The aim is to find the biaxial strain in the (001) plane at which Ga3InSb2As2 (Cmm2) has a mean nearest-neighbour distance of 2.576 Å, to within 0.001 Å. The runs use PBE+D3 in CP2K. Calculations can be done at -1, 0, +1 and +2 % and at no other setting.

The search begins at +1 %, with a result of 2.594 Å. We are too high at the moment. Since stretching a crystal usually moves its atoms apart, -1 % is the sensible next step. It comes out at 2.576 Å. This meets the target, and we stop.